### Screening crystals that contain zinc for a target maximum zone-centre phonon frequency without LO shift

Among 10 crystals that contain zinc, one with a maximum zone-centre phonon frequency without LO shift of 357 cm⁻¹, within 10 cm⁻¹, is sought. The maximum zone-centre phonon frequency without LO shift is obtained with SevenNet-l3i5 in SevenNet, one candidate per run.

Each candidate's mean atomic mass is known beforehand and is given in the table below.

```
candidate,mean atomic mass (u)
La2TiZnO6 (Fm-3m),48.7
ZnCd3Sn2O8 (Pm),54.9
ZnCd2Pt (P4/mmm),121.3
ZnO (zinc blende),40.7
MgZnCdO3 (P3m1),41.7
ZnCdO2 (P3m1),52.4
ZnAu2GeSe2S2 (Fmm2),94.3
Zn7Te2Se2S3 (Imm2),69.1
MgZnPt (Imma),94.9
Zn3TeO6 (R3),42.0
```

The candidates are crystals that contain zinc. For such crystals that contain zinc, earlier results link a higher mean atomic mass with a lower maximum zone-centre phonon frequency without LO shift in most cases. The choice relies on this link.

The first candidate is ZnCd3Sn2O8, with a maximum zone-centre phonon frequency without LO shift of 587 cm⁻¹.

Above target. Next is ZnAu2GeSe2S2, chosen for its higher mean atomic mass (94.3 u), with the result 282 cm⁻¹.

To bring the value up, Zn7Te2Se2S3 is calculated next, with a lower mean atomic mass of 69.1 u. It yields 292 cm⁻¹.

The search ends without a match. Judging from the results so far and the rule guiding the search, the wanted crystal should have a mean atomic mass between 54.9 u and 69.1 u, but none of the remaining candidates falls in that range. The closest result was that of Zn7Te2Se2S3, at 292 cm⁻¹.